## Choice of biaxial strain in the (0001) plane for a target density in LaIr3SiGe (P6/mmm)

The task in this entry is to find the biaxial strain in the (0001) plane at which the density of LaIr3SiGe (P6/mmm) comes to 13.2 g/cm³, with a tolerance of 0.1 g/cm³. I use PBEsol in VASP. For this question I am restricted to runs at -4.5, -3, -1.5 and 0 %.

A first calculation at -3 % yields 13.8 g/cm³.

With the value too high at this point, I use the fact that stretching a crystal usually lowers its density. Accordingly I run -1.5 % next, which gives 13.6 g/cm³.

That moved toward the target without reaching it. I continue in the same direction to 0 % and get 13.3 g/cm³.

This is within the tolerance, so I stop here.

I list all runs described above in the order in which I made them.

```
strain (%)  density (g/cm³)
-3                     13.8
-1.5                   13.6
0                      13.3
```